## A search among crystals that contain beryllium for a chosen elastic constant C33

I sought, among 8 crystals that contain beryllium, a crystal with an elastic constant C33 of 154 GPa within 1 GPa. The elastic constant C33 was computed with PET-MAD-S 1.6+D3(BJ) in UPET 0.3.1, one candidate at a time.

From earlier calculations, the formation energy of each candidate is already known. I list these values in the following table.

| candidate | structure | formation energy (eV/atom) |
|---|---|---|
| MgBeHgS3 | P3m1 | -0.97 |
| Be2GaCuS4 | I-42m | -1.02 |
| BeCdSeS | P3m1 | -0.77 |
| BeCdSeS | R3m | -0.87 |
| Zn3BeS4 | P3m1 | -1.08 |
| Zn2BeHg2Te5 | R3m | -0.34 |
| Be3CdSeS3 | P3m1 | -1.01 |
| Zn3Be2SeS4 | R3m | -1.05 |

In earlier results for crystals that contain beryllium, the formation energy and the elastic constant C33 have mostly moved in opposite directions, a higher formation energy going with a lower elastic constant C33. I follow this trend in picking the next candidate.

A first calculation, for Be3CdSeS3, gives 195 GPa.

Too high. The next choice is therefore BeCdSeS (R3m), with a higher formation energy of -0.87 eV/atom. Its result is 153 GPa.

With this, I have found the crystal sought. The search took two runs.